The candidates are 10 crystals of space group Pmm2. The goal is a shear modulus of 23.3 GPa, within 3.0 GPa. We calculate the shear modulus of one candidate after another, with PET-OMat-S in UPET.

Earlier calculations give the volume per atom of each candidate. The table lists them.

```
candidate,volume per atom (Å³)
MnFeNi3Pd3,13.08
MnFe2Ni3Pd2,12.74
TaNbN2,11.03
Zn3Ag3Ge2,17.20
MoGeSnC,19.37
Ni2Pt2WMo3,14.42
Si5Ge2SnC4,14.51
YHfNbAl,21.69
Al3Ga3As2N4,14.52
TaGaCd2As4,26.98
```

Earlier results for crystals of space group Pmm2 help here. In these, the shear modulus is mostly lower when the volume per atom is larger.

Start with TaNbN2. The result is 219.9 GPa. The value is too high. A larger volume per atom should help, so we try TaGaCd2As4 (26.98 Å³). It gives 13.8 GPa. Too low. Next is YHfNbAl, whose volume per atom is smaller (21.69 Å³). The result is 13.4 GPa. The result for YHfNbAl moved away from the target. This goes against the rule of thumb. So the volume per atom is not all that counts. The search goes on. Being too low, the result calls for a smaller volume per atom. MoGeSnC, with 19.37 Å³, gives 23.7 GPa. The result for MoGeSnC is 23.7 GPa. This meets the target of 23.3 GPa. The search took four runs.